Exercise: at which biaxial strain in the (100) plane does the static permittivity of SiGeO4 (Cmmm) reach 11.24, within 0.10? We answer this with calculations using PBEsol in VASP. Calculations are available only at -2, -1, 0, +1 and +2 %.

We start at 0 %. The result is 12.22.

The value is above the target. We do not yet know the direction. A second run at -2 % gives 11.31. This value is close enough to the target of 11.24. The search stops here.